# Which of the crystals that contain zirconium has the wanted formation energy

Which of 8 crystals that contain zirconium gives a formation energy of -1.3406 eV/atom? We accept results within 0.0100 eV/atom. Calculations use PBE+D3(BJ) in the unnamed plane-wave code, one candidate at a time.

We already have mean nearest-neighbour distances for all candidates from earlier calculations. They are listed below.

| candidate | structure | mean nearest-neighbour distance (Å) |
|---|---|---|
| ZrSeS | C2/m | 2.588 |
| ZrHf2Se6 | P-3m1 | 2.675 |
| ZrHf2Te2S4 | C2/m | 2.608 |
| Zr3SnS8 | P-3m1 | 2.566 |
| Zr3TiSe4S4 | P3m1 | 2.564 |
| ZrHfS4 | P2/m | 2.543 |
| ZrHfNbN3 | P3m1 | 2.226 |
| ZrHfTaSe6 | Cm | 2.627 |

We pick candidates using earlier results for crystals that contain zirconium. In that group, mean nearest-neighbour distances and formation energies mostly rise together.

We start with ZrHfNbN3. The result is -1.6044 eV/atom.

Since the value is too low, we look for a larger mean nearest-neighbour distance. ZrHfS4 has 2.543 Å. It gives -1.6849 eV/atom.

With ZrHfS4, the value moved away from the target. This shows that the mean nearest-neighbour distance is only a rough guide. Since the value is too low, we look for a larger mean nearest-neighbour distance. ZrHf2Se6 has 2.675 Å. It gives -1.3333 eV/atom.

The target is met by ZrHf2Se6, which gives -1.3333 eV/atom, after three runs.